The aim of this series of runs is to find the biaxial strain in its plane at which the ionisation energy of BiSbTe3 (single layer) reaches 5.07 eV, within 0.01 eV. Each run is a WC calculation in GPAW 26.7.0. The calculations start from crystal structures that had previously been relaxed with PBEsol. Calculations in this data set can be run only at 0, +0.75, +1.5 and +3 %, and no intermediate settings are available.

The initial run is made at 0 % and gives 5.03 eV.

The search began at one end of the settings, where the result turned out too low. Only one direction was left open after that, and the following run, at +0.75 %, gave 5.07 eV.

With this the search was complete, since the result is within the tolerance.